## Finding the strain along [111] under uniaxial stress that sets the volume per atom of CoSi (P2_13)

At which strain along [111] under uniaxial stress does the volume per atom of CoSi (P2_13) reach 10.55 Å³, within 0.01 Å³? Calculations with OFR2 in VASP answer this. Only the values -1, 0, +1 and +2 % can be sampled in the calculations.

The search begins at 0 %, which gives 10.50 Å³. The value so far is too low. We know that stretching a crystal usually gives it more volume. The next run therefore used +1 %. It gave 10.55 Å³. This value is close enough to the target. The search is complete after two runs.